This section records a search among 11 crystals that contain nitrogen for one with a density of 7.3 g/cm³, within 0.2 g/cm³. Each candidate was calculated in turn with r2SCAN+rVV10 in the unnamed code. The known mean atomic mass of the candidates is as follows.

```
candidate,mean atomic mass (u)
TeH5C5N3 (P-1),17
HfCdN2 (P3m1),80
Si3N4 (P6_3/m),20
AgCNO (Cm),37
Sc5AlN6 (P-6m2),28
ScAlN2 (Pna2_1),25
Ti2CN (P4/mmm),30
Li2HN (R3m),7
YGaInN3 (P3m1),53
HfGe5N4O6 (Cm),43
Al4B2Sb3N3 (P3m1),45
```

I relied on a trend seen in earlier results for crystals that contain nitrogen: where the mean atomic mass is higher, the density is mostly higher as well.

1. I started with HfGe5N4O6, which gives 6.5 g/cm³.
2. The result lies below the target, so the next candidate was Al4B2Sb3N3, with a higher mean atomic mass of 45 u. Its result is 4.7 g/cm³.
3. The result for Al4B2Sb3N3 moved away from the target, against the rule of thumb, so the mean atomic mass is not all that counts. I continue the search. Since the result is too low, the next candidate has a higher mean atomic mass. I chose HfCdN2 (80 u), which gives 9.8 g/cm³.
4. Since the result is too high, the next candidate has a lower mean atomic mass. I chose YGaInN3 (53 u), which gives 7.2 g/cm³.

This crystal is the one I was looking for.